## Searching crystals that contain zinc for a target band gap

The task is to find, among 12 crystals that contain zinc, a crystal whose band gap lies within 0.100 eV of 2.723 eV. Candidates are calculated one after the other with GLLB-SC in GPAW 26.7.0. Structural relaxation had been done earlier, with PBEsol.

The candidates are listed below together with their known mean atomic masses.

```
candidate	structure	mean atomic mass (u)
MgZn2S3	I-4m2	42
ZnHgPbS3	P3m1	95
ZnTe	P6_3mc	96
K4ZnAs2	R-3m	53
Mg3ZnSi4N8	P1	23
Zn5Te4Se	Imm2	92
Zn2SeS	R3m	60
ZnP2	I4_122	42
MgZn2Te3	P-4m2	90
Sr2ZnMoO6	Fm-3m	43
Zn5CdSe6	P3m1	76
ZnPbS2	Pmmn	84
```

Since earlier results for crystals that contain zinc show that those with a higher mean atomic mass mostly have a smaller band gap, the mean atomic mass of each candidate offered a guide to where its band gap would lie. Starting with Mg3ZnSi4N8, the calculation gives 5.953 eV. This is above the target, and ZnPbS2 is chosen next for its higher mean atomic mass of 84 u. It yields 0.967 eV. The last two results, joined by a straight line, point to a mean atomic mass of about 63 u. Running Zn2SeS (60 u), the nearest remaining, gives 2.711 eV. This crystal is the one that was looked for, and the search ends after three runs.